The 13 candidates are crystals that contain germanium, and the aim is a maximum zone-centre phonon frequency without LO shift of 389 cm⁻¹ within 20 cm⁻¹. Calculations use PET-OMAD-S in UPET 0.3.1, one candidate per run.

Earlier calculations give the following values of mean nearest-neighbour distance for the candidates.

```
candidate          mean nearest-neighbour distance (Å)
Ge2SnPb (P-4m2)                                 2.6795
Ge7Pb3C2 (Cm)                                   2.2957
SiGe3 (P3m1)                                    2.4158
Si3GeC2 (I-4m2)                                 1.9930
Ge2Sn5C3 (R3m)                                  2.3501
ZnGeP2 (I-42d)                                  2.3361
Si5Ge3Sn2 (R3m)                                 2.4405
GeO2 (P3_121)                                   1.7525
Ti2VPd3Ge3 (Amm2)                               2.5232
GeSn4PbSe6 (C2/m)                               2.9027
Sc2GeTe4 (I-4m2)                                2.8817
Si8GeSn3 (Cm)                                   2.4210
Ge6SeS5 (P-3m1)                                 2.6814
```

Among crystals that contain germanium, a larger mean nearest-neighbour distance has mostly gone with a lower maximum zone-centre phonon frequency without LO shift in earlier results. The choice is guided by this.

First candidate: GeSn4PbSe6. Result: 159 cm⁻¹. To bring the result up, Ti2VPd3Ge3 is calculated next, with a smaller mean nearest-neighbour distance of 2.5232 Å. It gives 270 cm⁻¹. A straight line through the last two points meets the target at a mean nearest-neighbour distance of about 2.1163 Å. Si3GeC2 is taken as nearest, at 1.9930 Å, and gives 734 cm⁻¹. A straight line through the last two results puts the target at a mean nearest-neighbour distance of about 2.3872 Å. Of those left, SiGe3 comes nearest (2.4158 Å) and gives 386 cm⁻¹. This crystal meets the target. The search was completed in four runs.